To find the number of layers at which GaInSe2 (P6_3mc) has a minimum direct gap of 0.66 eV (within 0.05 eV), I did a series of PBE+D3(BJ) runs with GPAW. The set-up only allows runs at 1, 2, 3 and 4 layers, so I can't check any intermediate values.

At 3 layers, the starting point, the result was 0.89 eV.

Too high, then, though from one point there's no telling which way to go. I therefore did a second run at 2 layers, which came out at 1.17 eV.

Moving that way made matters worse, so the next run was on the other side, at 4 layers, and it came out at 0.69 eV.

That falls within the tolerance, so no further runs were needed.